We seek, among 11 crystals that contain magnesium, one whose effective hole mass is 0.31 mₑ within 0.05 mₑ, calculating the effective hole mass of one candidate at a time with PW91 in SIESTA. The table lists the minimum direct gap of each candidate as obtained in earlier calculations.

| candidate | minimum direct gap (eV) |
|---|---|
| MgZn3O4 (Cm) | 1.429 |
| Mg4CdS5 (R3m) | 2.350 |
| Mg6ZnS7 (R-3m) | 2.280 |
| MgZn3Cd2O6 (Cm) | 0.683 |
| MgF2 (rutile) | 6.602 |
| MgO (rock salt) | 4.282 |
| MgCl2 (rutile) | 4.343 |
| Mg3Hg2SeS4 (R3m) | 0.515 |
| Mg3CdO4 (P3m1) | 1.203 |
| Mg3Cd2TeS4 (R3m) | 0.421 |
| Mg3P2 (P-3m1) | 1.685 |

For crystals that contain magnesium, earlier results indicate that minimum direct gap and effective hole mass mostly rise together: a larger minimum direct gap usually means a larger effective hole mass. The next candidate is picked on this basis.

Run 1, Mg3CdO4: 1.12 mₑ. Since the last result is too high, the next candidate has a smaller minimum direct gap: Mg3Cd2TeS4, at 0.421 eV, giving 0.32 mₑ. This meets the target of 0.31 mₑ, so the search ends with this crystal.